## Progress on adjusting pressure to bring the lattice parameter c of Ta5Al2C3 (R-3m) to a target value

At which pressure does Ta5Al2C3 (R-3m) reach a lattice parameter c of 49.4120 Å, within 0.0600 Å? We settle this with r2SCAN calculations done in VASP. We can run the calculation at 0, 4, 8 and 16 GPa, but not at settings between these values.

At 0 GPa, the starting point, the result is 49.7293 Å.

Our current value was too high. Physics helps here: pressure usually shortens the lattice parameters. That fixes the side of the next setting, 8 GPa, and the run there gave 49.1354 Å.

A linear estimate from the two most recent runs gives about 4.3 GPa. The nearest available setting is 4 GPa, which yields 49.4256 Å.

We stop here. At 4 GPa the result is 49.4256 Å, close enough to 49.4120 Å, and three runs were needed.